The task was to find, among 10 crystals of space group P3m1 that contain tellurium, one whose band gap was 1.6 eV within 0.1 eV. Candidates were calculated one at a time with r2SCAN in GPAW 26.7.0.

From earlier calculations, the candidates had the following values of formation energy:

```
candidate    formation energy (eV/atom)
Zn2HgTe2Se                      -0.4837
Cd4Hg2TeSe5                     -0.5685
In5Tl3Te4                       -0.2931
Sn3TeSeS                        -0.3470
Pb3TeSeS                        -0.6040
Zn4TeSe3                        -0.7566
Ge3TeSeS                        -0.1122
Mg3Zn2CdTe6                     -0.7918
Cd8TeSe4S3                      -0.7437
MgSnTeSe                        -0.6449
```

Earlier results for crystals of space group P3m1 that contain tellurium showed that those with a higher formation energy mostly had a smaller band gap, and this guided the choice.

The band gap of MgSnTeSe, the first candidate, was 0.5 eV. Since the result was too low, we chose Mg3Zn2CdTe6, with a lower formation energy of -0.7918 eV/atom. It gave 1.6 eV. This was the crystal being looked for, and the search ended there.